For ZnSiN2 (R-3m), the aim is an isotopically pure lattice thermal conductivity at 300 K of 9.6 W/(m K), within 0.1 W/(m K), and the strain along [0001] under uniaxial stress needed for it is sought through calculations with PET-MAD-S 1.6 in UPET. Runs could be performed at 0, +0.8, +1.6 and +2.4 % and at no other settings.

Starting at 0 %, the value obtained is 11.4 W/(m K). With the first run placed at the extreme end of the range and its result too high, the search could only move in one direction. +1.6 % was therefore tried next, giving 9.6 W/(m K). Since this is within the tolerance of the target value, the search was complete after two runs.